Which of these 10 crystals that contain niobium has a density of 8.18 g/cm³, within 0.10 g/cm³? We find out by calculating one candidate after another with PBE in VASP. The mean atomic mass of every candidate is already known:

```
candidate    structure  mean atomic mass (u)
NbSiN2        I4_1/amd                 37.25
Ta3Nb3C4N2          C2                 74.80
LuNbTe2          P-3m1                130.77
HfTi4Nb5Si6       Amm2                 62.69
Li2NbBiO6          R-3                 41.18
HfNbSi2           Cmmm                 81.89
LuZrNbAl          Pmm2                 96.52
NbMnAlCo         F-43m                 58.44
LiZrNbCu          Pmm2                 63.65
TaNbAsP           Pmm2                 94.94
```

Among crystals that contain niobium, a higher mean atomic mass has mostly gone with a higher density in earlier results, so the search uses that.

Starting with HfTi4Nb5Si6, we get a density of 6.54 g/cm³. The result is below the target, so we move to a higher mean atomic mass. TaNbAsP has 94.94 u and gives 9.39 g/cm³. On a straight line through the last two points, the target needs a mean atomic mass of roughly 81.25 u. Nearest among those left: HfNbSi2, at 81.89 u. It gives 8.14 g/cm³. That matches the target of 8.18 g/cm³, so this crystal is the one, found after three runs.